For W2Si3C5 (R3m), the strain along [0001] under uniaxial stress giving a mean nearest-neighbour distance of 1.933 Å, with a tolerance of 0.001 Å, was searched for. The calculations were carried out at the PBEsol level using VASP. Runs are available at -2, -1, 0, +1 and +2 % only.

The starting point was -2 %, for which 1.916 Å was found.

A value that is too low has been obtained up to this point. Since stretching a crystal usually moves its atoms apart, the setting -1 % is selected next, and the result is 1.921 Å.

A linear estimate from the two most recent runs gives about +1.4 %. Since +1 % is the nearest available setting, it was used. The result was 1.929 Å.

According to a straight line through the last two runs, the target lies at about +2.0 %. The closest setting available, +2 %, gave 1.933 Å.

The tolerance is met, and the search is concluded with four runs in total.